## A crystal with a set formation energy, chosen from crystals that contain tantalum

The task is to find, among 9 crystals that contain tantalum, a crystal whose formation energy lies within 0.0500 eV/atom of -0.5967 eV/atom. Candidates are calculated one after the other with TM in VASP. Earlier calculations provide the mean nearest-neighbour distance for every candidate, as listed in the table.

```
candidate,structure,mean nearest-neighbour distance (Å)
TaNbIn2O8,P2,1.96
TaCo2,cubic Laves,2.49
Ta2WMoC4,Pmm2,2.22
TaSiGe,F222,2.58
TiTaSi4,Amm2,2.50
Ta2NbVN4,Pmm2,2.17
ZrTaSi,P4/nmm,2.73
TaAu,P4/nmm,2.82
ZrTaN2,Pmma,2.24
```

For crystals that contain tantalum, earlier results indicate that the mean nearest-neighbour distance and the formation energy tend to rise together: a larger mean nearest-neighbour distance mostly means a higher formation energy. The choice of candidates follows this. The search starts with Ta2NbVN4, which gives a formation energy of -1.2402 eV/atom. The result lies below the target. The next candidate therefore has a larger mean nearest-neighbour distance: TiTaSi4, at 2.50 Å, which gives -0.5876 eV/atom. This is the crystal sought, since its result meets the target of -0.5967 eV/atom.